Finding the biaxial strain in the (001) plane that gives Ti3Zn (Pmm2) a chosen volume per atom

We ask at which biaxial strain in the (001) plane the volume per atom of Ti3Zn (Pmm2) reaches 15.53 Å³, within 0.03 Å³, and answer with PBEsol calculations in VASP. Runs are available at -1.5, -0.75, 0, +0.75 and +1.5 % and at no other setting, so the answer must be one of these.

The first run, at -0.75 %, gives 15.66 Å³. The value so far is too high. Since stretching a crystal usually gives it more volume, we move to -1.5 %, which gives 15.53 Å³. The result matches 15.53 Å³ within the tolerance, which ends the search.